Our goal is a crystal with a density of 3.58 g/cm³, allowing 0.20 g/cm³ either way. There are 12 crystals that contain niobium to choose from, and each calculation, done with SevenNet-0+D3(BJ) in SevenNet, covers one of them.

We already know the mean atomic mass of every candidate, as listed below.

```
candidate	structure	mean atomic mass (u)
NbAlPb2O6	Pmm2	63.03
SrHfNb2O8	Cm	48.33
TaNbN2	Imm2	75.47
Ba2LaNbO6	Amm2	60.25
NbAlO4	P-4m2	30.65
NbCoSn	half-Heusler	90.18
TaNb5O15	P1	42.16
NbInO4	Imm2	45.29
Nb2O5	Cm	37.97
K2TaNbO6	P4mm	44.80
Mg2ScNbO6	P4/mmm	28.25
TaNbO5	P1	50.55
```

For crystals that contain niobium, earlier results show the mean atomic mass and the density mostly rising together, so a higher mean atomic mass suggests a higher density. That guides our choice. First up is Ba2LaNbO6, with a result of 5.63 g/cm³. Since the result exceeds the target, the next candidate has a lower mean atomic mass. This is NbInO4 (45.29 u), which gives 3.57 g/cm³. So this crystal is the one we were looking for.